We look for the share of Sb replaced by As at which the volume per atom of AlGa2InSb4 (Pm) reaches 30.02 Å³ within 0.30 Å³, and answer this with revPBE+D3(BJ) calculations in the unnamed code. The available settings are 0, 25, 50, 75 and 100 %, and no others.

Our first run uses 25 % and returns 28.36 Å³. Since the result is too low and one run does not fix the direction, a second run follows at 50 %. It gives 26.75 Å³. The result moves away from the target. A run on the other side, at 0 %, gives 29.96 Å³. The result meets the target within the tolerance, and the search stops after three runs.